Setting the volume per atom of BaAg2As2 (I4/mmm) by varying the strain along [100] under uniaxial stress

We ask at which strain along [100] under uniaxial stress the volume per atom of BaAg2As2 (I4/mmm) reaches 23.417 Å³, within 0.020 Å³. We answer this with PBEsol calculations in CP2K 2026.2. Calculations are available only at 0, +1.5, +3 and +4.5 %.

Our first run uses 0 % and returns 23.137 Å³. The current result is too low. It is known that stretching a crystal usually gives it more volume. This points to +3 %, which yields 23.422 Å³. With this result inside the tolerance, the search stops.